Tuning the lattice parameter a of Ca2N (R-3m) by varying the pressure

The task is to find the pressure at which Ca2N (R-3m) has a lattice parameter a of 3.4925 Å, within 0.0030 Å. For this, calculations are made with PBEsol in the unnamed code. The choice of settings is limited, since a run can be set up only at 0, 1, 2 and 3 GPa.

A value of 3.5346 Å is found in the first run, which is made at 1 GPa.

The result obtained so far is too high. This can be corrected by using the fact that pressure usually shortens the lattice parameters. On that basis 3 GPa is chosen, giving 3.4944 Å. The required accuracy has been reached, and the search is finished with two runs.